Calculations with PBEsol in VASP 6.6.1 are used to find the share of Te replaced by Se at which Li3TlTe3 (Pm-3m) attains a volume per atom of 29.77 Å³, to within 0.30 Å³. Calculations are available only at the settings 0, 33.3, 66.7 and 100 %.

A first calculation at 33.3 % yields 27.87 Å³. This value is too low, and a single run does not show which direction to take, so a second run is made at 66.7 %. It gives 25.91 Å³.

Following a straight line through the two latest results leads to about 1 %. The nearest setting, 0 %, produces 29.77 Å³. The target of 29.77 Å³ is thereby met within the tolerance, and the search ends after three runs.